# A target minimum direct gap among crystals of two elements

This section searches 13 crystals of two elements for one with a minimum direct gap of 4.2 eV, to within 0.1 eV. Candidates are calculated one at a time with LDA in Elk. The crystal structures used here had been relaxed beforehand with rVV10. The known values of the mean atomic mass for the candidates are collected in the following table.

```
candidate  structure  mean atomic mass (u)
WTe2        P6_3/mmc                   146
BN             P-6m2                    12
MoTe2       P6_3/mmc                   117
BN          P6_3/mmc                    12
SnS             Pnma                    75
MoS2             R3m                    53
WS2              R3m                    83
MoTe2            R3m                   117
GaP         P6_3/mmc                    50
PbTe       rock salt                   167
BN               R3m                    12
PbO           P4/nmm                   112
MoS2        P6_3/mmc                    53
```

For crystals of two elements, it is known from earlier results that the mean atomic mass and the minimum direct gap mostly move in opposite directions: those with a higher mean atomic mass tend to have a smaller minimum direct gap. This served as a guide in choosing. For WTe2, the first candidate, the minimum direct gap is 0.9 eV. This is too low, so a crystal with a lower mean atomic mass is tried next: BN (P-6m2), whose mean atomic mass is 12 u. It gives 4.3 eV. This crystal therefore meets the target of 4.2 eV, and no further candidates need to be examined.